# Pressure needed for a given maximum zone-centre phonon frequency without LO shift in Co3IrSi3Ge (R3)

Target: a maximum zone-centre phonon frequency without LO shift of 413.7 cm⁻¹ ± 1.0 cm⁻¹ for Co3IrSi3Ge (R3). Setting varied: pressure. Method: PET-OMat-S, run in UPET. The accessible settings are limited to 0, 2.5, 5 and 7.5 GPa.

The first run, at 5 GPa, gives 406.6 cm⁻¹. The value is below the target, but one run cannot show the direction. At 0 GPa the result is 393.0 cm⁻¹. By a straight line through the last two points, the target lies at about 7.6 GPa. 7.5 GPa is nearest and gives 413.6 cm⁻¹. The target 413.7 cm⁻¹ is met within the tolerance, and the search ends.

The table lists every run, in order of execution.

| pressure (GPa) | max. phonon at Γ, no LO shift (cm⁻¹) |
|---|---|
| 5 | 406.6 |
| 0 | 393.0 |
| 7.5 | 413.6 |